The task is to find the strain along [100] under uniaxial stress that brings the minimum direct gap of CdGeP2 (I-42d) to 1.260 eV, within 0.005 eV. Each run is an r2SCAN calculation in VASP. Only the settings -1.5, -0.75, 0, +0.75 and +1.5 % are open to us.

First run: at +0.75 %, the result is 1.214 eV. We are below the target. To learn the direction, a second run is needed. At 0 % it gives 1.237 eV. By a linear estimate, the target lies at about -0.75 %. The nearest setting available is -0.75 %, which yields 1.259 eV. The result is close enough to 1.260 eV. The search is complete after three runs.